The question for GeSn (R-3m) is at which biaxial strain in the (0001) plane its mean nearest-neighbour distance reaches 2.6252 Å, within 0.0010 Å. We answer it with GFN1-xTB calculations in tblite. We can run the calculations at 0, +1, +2 and +3 % and at no other settings.

Our first run is at +3 %. It comes out at 2.6337 Å. So far the result is too high. We know that stretching a crystal usually moves its atoms apart, so that points to +2 % as the next setting. It gives 2.6250 Å. Close enough to the target of 2.6252 Å, so we are done after two runs.